## Search for a target electron affinity among films with (11-20) faces

To find which of 11 films with (11-20) faces reaches an electron affinity of 2.766 eV to within 0.060 eV, candidates were calculated in turn using HSE06 as implemented in VASP. Before the calculations, the structures were relaxed with PBE.

Earlier calculations give the band gap for each candidate, as shown below.

```
candidate          crystal structure                   film  band gap (eV)
AlGaSbAs(11-20)                 P3m1                  4.2 Å            2.3
ZnHgSeS(11-20)                   R3m                  8.3 Å            2.1
HfAl2PbO6(11-20)               P-3m1                  5.2 Å            3.1
GeSnTeSe(11-20)                  R3m                  6.3 Å            0.9
Mg2ZnCdO4(11-20)                 R3m                  4.7 Å            2.4
Mg2Sn2As3P(11-20)                  –  9 Å, P at the surface            1.2
Ga2InSbAs2(11-20)               P3m1                 10.7 Å            1.3
SiPbC2(11-20)                   P3m1                  5.1 Å            0.8
Al2InSb2As(11-20)               P3m1                  4.4 Å            2.1
SiGe5(11-20)                    P3m1        4.0 Å, H-capped            2.6
Mg3Bi2(11-20)                  P-3m1                  9.4 Å            0.5
```

In earlier results for films with (11-20) faces, the electron affinity mostly falls as the band gap rises, and this relation guided which candidate came next.

The initial candidate, Mg3Bi2(11-20), has a calculated electron affinity of 3.860 eV.

The result lies above the target, and the search moves to a larger band gap. For ZnHgSeS(11-20) (2.1 eV) the calculation yields 4.299 eV.

For ZnHgSeS(11-20), the value went in the opposite direction to that expected, so the band gap alone does not determine the outcome. Since the value exceeds the target, the next candidate is HfAl2PbO6(11-20), whose band gap is larger at 3.1 eV. Its result is 2.384 eV.

A linear estimate from the two latest results places the target near a band gap of 2.9 eV. The nearest remaining crystal is SiGe5(11-20) (2.6 eV), which yields 2.795 eV.

After four runs, SiGe5(11-20) gives 2.795 eV, which satisfies the target.